The task is to find the biaxial strain in the (0001) plane at which InHg (R-3m) has a mean nearest-neighbour distance of 3.1414 Å, within 0.0010 Å. The runs use PBE in Quantum ESPRESSO 7.5. The set of possible settings is fixed. It consists of 0, +1, +2 and +3 %.

The search begins at +1 %, with a result of 3.1225 Å.

This is too low. One run does not show the direction. A second run at +2 % gives 3.1191 Å.

The value moved away from the target. A run on the other side, at 0 %, gives 3.1407 Å.

The result is close enough to the target 3.1414 Å. No further run is needed.